# A target surface energy among films that contain sodium

This section searches 12 films that contain sodium for a surface energy of 0.207 J/m² within 0.030 J/m². Each candidate is calculated in turn with PET-OMat-S in UPET.

Earlier calculations give the mean nearest-neighbour distance of each candidate, as the following table lists.

| candidate | crystal structure | film | mean nearest-neighbour distance (Å) |
|---|---|---|---|
| NaFeAs(100) | P4/nmm | 3.9 Å | 2.55 |
| Na2CuO2(010) | Immm | 4.5 Å | 2.07 |
| Na2InCuP2(001) | P-4m2 | 7.1 Å | 2.76 |
| NaNbO3(11-20) | R3c | 8.2 Å | 1.97 |
| Na3I2Br(11-20) | P-6m2 | 6.5 Å | 2.99 |
| Na6ZnSn2(010) | C2/m | 8.2 Å | 2.95 |
| NaScO2(11-20) | R-3m | 6.3 Å | 2.09 |
| NaAg4Br5(100) | C2/m | 17.9 Å | 2.79 |
| NaBiSeS(11-20) | R3m | 8.2 Å | 2.68 |
| NaLiS2(010) | C2/m | 11.4 Å | 2.39 |
| NaLiC2(100) | Imm2 | 4.1 Å | 1.80 |
| NaBr(001) | rock salt | 9.1 Å | 2.98 |

Among films that contain sodium, a larger mean nearest-neighbour distance mostly goes with a lower surface energy, according to earlier results. The search uses this to pick the next candidate. Our first calculation, for Na2CuO2(010), gives a surface energy of 0.511 J/m². We continue with NaLiS2(010), whose mean nearest-neighbour distance is larger at 2.39 Å, because the last result is too high. This yields 0.384 J/m². A straight line through the last two results crosses the target at a mean nearest-neighbour distance near 2.84 Å. We therefore calculate NaAg4Br5(100), whose mean nearest-neighbour distance of 2.79 Å is closest, and get 0.139 J/m². A linear estimate from the last two results places the target near a mean nearest-neighbour distance of 2.68 Å. The nearest remaining candidate is NaBiSeS(11-20) (2.68 Å), which yields 0.319 J/m². Drawing a straight line through the two latest results, we expect the target at a mean nearest-neighbour distance of about 2.75 Å. We take Na2InCuP2(001), at 2.76 Å the closest left, and obtain 0.224 J/m². This crystal meets the target of 0.207 J/m², and the search stops.